## Setting the band gap of NaMnAs (P4/nmm) by means of biaxial strain in the (110) plane

Runs with TASK in GPAW are used to find the biaxial strain in the (110) plane at which NaMnAs (P4/nmm) reaches a band gap of 1.390 eV. A deviation of up to 0.004 eV is accepted. A prior relaxation with PBEsol provided the structures for these calculations. Calculations are available only at -2.4, -1.2, 0, +1.2 and +2.4 %.

A first calculation at 0 % yields 1.379 eV.

This is below the target. A second point is needed to see the trend. At +2.4 % the value is 1.399 eV.

The last two runs define a straight line. It meets the target at about +1.3 %. The next run is at +1.2 %, the nearest available setting, and gives 1.388 eV.

The result matches the target of 1.390 eV within the tolerance. No further run is needed.